Tuning the strain normal to the plane of TiAlCoMo (Pmmm) through the biaxial strain in the (010) plane

The aim is to find the biaxial strain in the (010) plane at which TiAlCoMo (Pmmm) has a strain normal to the plane of 3.0 %, to within 0.3 %. The runs use r2SCAN+rVV10 in VASP. Keep in mind that runs are restricted to -3, -1.5, +1.5 and +3 %.

The search begins at -1.5 %, with a result of 1.4 %.

So far the result is too low. We know that a crystal that is stretched in a plane usually gets thinner across it. That points to -3 %, which gives 3.0 %.

Close enough to the target of 3.0 %. The search ends after two runs.